Among 11 crystals that contain lutetium, I searched for one with a density within 0.100 g/cm³ of 8.121 g/cm³, calculating the candidates one at a time with PBE in VASP 6.6.1. The table below gives the known mean atomic mass of every candidate.

```
candidate           mean atomic mass (u)
LiLuO2 (R-3m)                       53.5
LuVMo2 (P2/m)                      104.5
LuYBiAs (R3m)                      136.9
Lu4PClO4 (C2/m)                     83.0
LuY2ClO4 (P4/mmm)                   56.5
RbLuO2 (R-3m)                       73.1
SrLuGaO4 (I4mm)                     56.6
LuInO3 (Pnma)                       67.6
LaLuIr6B4 (P6/mmm)                 125.9
LaLuAl2O6 (P4/mmm)                  46.4
LaLuTa2O8 (C2)                      67.0
```

For crystals that contain lutetium, earlier results indicate that a higher mean atomic mass mostly goes with a higher density, and I chose the candidates with this in mind.

A first run for LuY2ClO4 gives 5.621 g/cm³.

That is too low, so I turned next to a crystal with a higher mean atomic mass: Lu4PClO4, whose mean atomic mass is 83.0 u. It gives 8.181 g/cm³.

This crystal meets the target of 8.121 g/cm³, and I ended the search here.